We want the strain along a shortest lattice vector under uniaxial stress that brings the minimum direct gap of WMoS4 (single layer) to 1.823 eV, give or take 0.008 eV. Calculations with GFN1-xTB, run in tblite 0.8.0, are used to find it. The set-up allows -1.5, -0.75, 0, +0.75 and +1.5 % only, so any answer has to come from one of these.

The first run, at 0 %, gives 1.756 eV. That is too low, and one run does not show which way to go, so a second run is made at +0.75 %. It gives 1.714 eV. A straight line through the last two runs reaches the target at about -1.20 %. The nearest setting available is -1.5 %, which gives 1.839 eV. Between -1.5 % and 0 % the value passes the target, so -0.75 % is tried next. Result: 1.800 eV. No setting hits the target. -1.5 % and -0.75 % are neighbours and 1.823 eV lies between their results, but neither is within the tolerance. Closest is -1.5 % at 1.839 eV. A straight line between the two reaches 1.823 eV at about -1.19 %.